Which of 13 films with (111) faces has a surface energy of 1.66 J/m², within 0.06 J/m²? We answer this by calculating candidates one by one with CHGNet 0.3.0 in the chgnet package. Earlier calculations provide the mean nearest-neighbour distance of each candidate, and we list these values here.

| candidate | crystal structure | film | mean nearest-neighbour distance (Å) |
|---|---|---|---|
| K2S(111) | antifluorite | 8.6 Å | 3.2505 |
| Cu2O(111) | Pn-3m | 5.0 Å | 1.8332 |
| FeNi3(111) | Cu3Au type | 4.0 Å | 2.4737 |
| Ti(111) | fcc | 4.7 Å | 2.7743 |
| Fe(111) | bcc | 12.2 Å | 2.4027 |
| VPt3(111) | Cu3Au type | 6.7 Å | 2.6941 |
| YSn3(111) | Cu3Au type | 10.7 Å | 3.1935 |
| W(111) | bcc | 7.4 Å | 2.6264 |
| Au(111) | fcc | 16.8 Å | 2.9102 |
| Sn(111) | fcc | 8.2 Å | 3.2990 |
| Ni3Pd(111) | Cu3Au type | 6.3 Å | 2.5177 |
| Cs2PtI6(111) | Fm-3m | 13.0 Å | 3.0201 |
| Ru(111) | fcc | 10.9 Å | 2.6275 |

In earlier results for films with (111) faces, the mean nearest-neighbour distance and the surface energy mostly move in opposite directions, those with a larger mean nearest-neighbour distance having a lower surface energy. We follow this trend in choosing.

The first candidate is Cs2PtI6(111), and its surface energy comes out as 0.02 J/m². Being below the target, this points to a smaller mean nearest-neighbour distance, so we try Fe(111) at 2.4027 Å. It yields 1.72 J/m². This is the crystal we wanted, and the search ended after two runs.